The question is which of 10 crystals that contain silicon has a minimum direct gap of 4.901 eV, within 0.200 eV. The minimum direct gap was calculated for one candidate at a time, with AM05 in Quantum ESPRESSO 7.5. Before these calculations, the structures were relaxed with a different method, PBE.

The mean atomic mass of each candidate is already known and is listed below.

```
candidate  structure  mean atomic mass (u)
HfSiO4      I4_1/amd                    45
SiSe2          I-42d                    62
SiGeO4          Cmmm                    27
In2Si2O7        C2/m                    36
Si4Ge5Sn       I-4m2                    59
Lu2Si2O7        C2/m                    47
SiGe            Pmma                    50
WSiSnO6           R3                    47
Sc2Si2O7        C2/m                    23
ZrHfSi2O8      I-4m2                    38
```

For crystals that contain silicon, previous results indicate that the mean atomic mass and the minimum direct gap tend to move in opposite directions: where the mean atomic mass is higher, the minimum direct gap is mostly smaller. This informs the order of candidates.

The calculation for SiSe2, the first candidate, gives 2.485 eV.

Too low, so Lu2Si2O7 was next, as its mean atomic mass of 47 u is lower. The result was 4.877 eV.

This is the crystal in question, and the search ends after two runs.